Target for this search: a bulk modulus of 192 GPa, within 7 GPa, among 11 crystals of space group P2/m. Candidates are calculated in turn with SevenNet-l3i5 in SevenNet. Earlier calculations already provide volume per atom for all candidates, summarised in this table.

| candidate | volume per atom (Å³) |
|---|---|
| Co5Ni | 10.9 |
| Sc2AlIn3N6 | 11.8 |
| Ge6Se5S | 22.5 |
| TiMo3 | 15.8 |
| Ni2PtSi4Ge | 14.6 |
| Mn2CoNi | 10.5 |
| AlAuSb4O12 | 12.5 |
| Co3Ni2Cu3 | 11.1 |
| Ti6P5C | 14.6 |
| MnCoSb4 | 21.7 |
| Fe2NiRu | 12.0 |

Guiding the choice is a rule from earlier results for crystals of space group P2/m: as volume per atom rises, bulk modulus mostly falls.

The first candidate is Sc2AlIn3N6, with a bulk modulus of 181 GPa.

Too low. Next is Co3Ni2Cu3, whose volume per atom of 11.1 Å³ is smaller, with a result of 193 GPa.

With this result the crystal that was looked for has been found.